# Locating a crystal of specified elastic constant C33 among crystals of four elements

The 16 crystals of four elements considered here are calculated one at a time with SevenNet-0+D3(BJ) in SevenNet 0.13.0, until one gives an elastic constant C33 of 58.54 GPa within 10.00 GPa. The table below lists the formation energy for each candidate, taken from earlier calculations.

```
candidate	structure	formation energy (eV/atom)
ZrHfGe2O8	I-4	-2.6792
SrZnNF	P4/nmm	-1.6438
Ca4SbAsO	I4mm	-1.7662
Ba3ZrHf2O9	P-3m1	-3.4624
ScAlGa2O6	R3	-2.6463
YScGaN3	P3m1	-1.3343
Ba2TiPbO6	P4/mmm	-2.5020
InSbTeSe2	R3m	-0.3495
Ba3ZrSn2O9	P-3m1	-2.7148
MgZnCd2O4	P3m1	-1.5311
AlInCu2O4	P-3m1	-1.5508
Mg2Zn5Te6S	R3m	-0.5423
Al2GaInS6	R3	-0.8905
InSb3Te4Se2	R3m	-0.2535
Sc4ZrTi2O12	R-3	-3.4148
ZnGaTlO4	R3m	-1.3923
```

For crystals of four elements, earlier calculations indicate that the elastic constant C33 is mostly lower where the formation energy is higher. The selection of candidates follows this trend.

Starting with Sc4ZrTi2O12, one obtains 185.68 GPa. The value lies above the target, so Ba2TiPbO6, whose formation energy of −2.5020 eV/atom is higher, is calculated next, giving 233.47 GPa. The value for Ba2TiPbO6 departs from the target rather than approaching it, so the formation energy is only a partial guide. With the result above the target, Al2GaInS6 follows, having a formation energy of −0.8905 eV/atom, which is higher. Its result is 129.03 GPa. The result exceeds the target. The next candidate is therefore InSb3Te4Se2, whose formation energy is higher at −0.2535 eV/atom, and it yields 51.98 GPa. With the target of 58.54 GPa met within the tolerance, the search ends here, after four runs, with this crystal.